The task is to find the strain along [0001] under uniaxial stress at which the density of Hf4Ti3N7 (R-3m) reaches 10.415 g/cm³, within 0.010 g/cm³. This is answered by calculations with r2SCAN in the unnamed plane-wave code. Runs are possible at 0, +1.5, +3 and +4.5 %, and at no intermediate or other setting.

The first run, at 0 %, gives 10.556 g/cm³. The result so far is too high, and since stretching a crystal usually lowers its density, the setting +1.5 % is the appropriate next step. It gives 10.486 g/cm³. Taking the last two runs and assuming a straight line, the target is expected near +3.0 %. The nearest possible setting is +3 %, and it gives 10.418 g/cm³. This result is acceptable within the tolerance, which ends the search.